We screen 9 crystals that contain strontium for a maximum zone-centre phonon frequency without LO shift of 528 cm⁻¹, within 20 cm⁻¹, calculating one candidate after another with SevenNet-l3i5 in SevenNet.

Each candidate's volume per atom, as obtained in earlier calculations, is given in the table.

| candidate | volume per atom (Å³) |
|---|---|
| BaSrNF (R3m) | 21.53 |
| Sr2SiO4 (I4/mmm) | 12.36 |
| BaSrNCl (R3m) | 25.95 |
| SrHfI2 (P-3m1) | 29.54 |
| SrHf2PbO6 (P4/mmm) | 14.28 |
| SrMgGe (half-Heusler) | 29.45 |
| Ba2SrSn3O9 (Cmmm) | 14.42 |
| SrMg2N2 (P4mm) | 16.86 |
| SrHf2SnO6 (Amm2) | 14.42 |

In crystals that contain strontium, earlier results link a larger volume per atom mostly to a lower maximum zone-centre phonon frequency without LO shift. This trend guides which candidate comes next.

First, SrMgGe is calculated: 178 cm⁻¹.

Too low, so we move to a smaller volume per atom: SrMg2N2, with 16.86 Å³, gives 575 cm⁻¹.

The value is above the target. A candidate with a larger volume per atom, BaSrNF at 21.53 Å³, gives 390 cm⁻¹.

Search outcome: none found. The rule guiding the search, together with the values obtained so far, points to a volume per atom from 16.86 Å³ to 21.53 Å³. None of the remaining candidates lies in this interval. The nearest value, 575 cm⁻¹, was obtained for SrMg2N2.